## Screening crystals of space group P-62m that contain ruthenium by density of states near the Fermi level

The task is to find, among 10 crystals of space group P-62m that contain ruthenium, a crystal whose density of states near the Fermi level is 1.246 states/eV per atom to within 0.040 states/eV per atom. I run PBE calculations in Quantum ESPRESSO for one candidate after another. The table below gives the mean atomic mass of each candidate, which is known in advance.

| candidate | mean atomic mass (u) |
|---|---|
| Zr3VRu3Si2 | 76 |
| CoRu2 | 87 |
| PdRuSi | 79 |
| ScRuP | 59 |
| LiRuP | 46 |
| ZrRuC | 68 |
| RuMoP | 76 |
| MnRuAs | 77 |
| PtRu2 | 132 |
| NiRu2 | 87 |

Earlier results for crystals of space group P-62m that contain ruthenium show that those with a higher mean atomic mass mostly have a higher density of states near the Fermi level. I use this to guide my choice.

The first candidate is PdRuSi. Its density of states near the Fermi level comes out as 0.873 states/eV per atom. To bring the value up, I go to a crystal with a higher mean atomic mass: CoRu2 (87 u). It gives 1.247 states/eV per atom. This candidate is the one I wanted, found after two runs.